The aim was to find the share of Se replaced by Te for which Pb2SeS (single layer) has a lattice parameter b of 4.258 Å, to a tolerance of 0.004 Å. Calculations were carried out with PBEsol in VASP. Runs are available at 0, 25, 50 and 75 % and at no other settings.

An initial calculation at 25 % returned 4.286 Å. With the value too high and only one run available, the direction was uncertain, so a second calculation was carried out at 0 %. It gave 4.256 Å. The result is within the tolerance, and no further runs were needed. In total the search took two runs.